The aim is to determine at which strain along [010] under uniaxial stress the net spin moment per atom of Co2RhIr (Cm) reaches 0.588 μB, within 0.005 μB. This is addressed with calculations at the PBEsol level in GPAW. Calculations are available only at -2, -1, 0, +1 and +2 %.

A first calculation at 0 % yields 0.609 μB. The value is too high, and one run alone does not indicate the direction of change. A second run at +2 % is therefore made, giving 0.655 μB. A straight line through the last two runs reaches the target at about -0.9 %. The nearest available setting lies at -1 %, where the result is 0.586 μB. This is within the tolerance of the target, and the search ends here.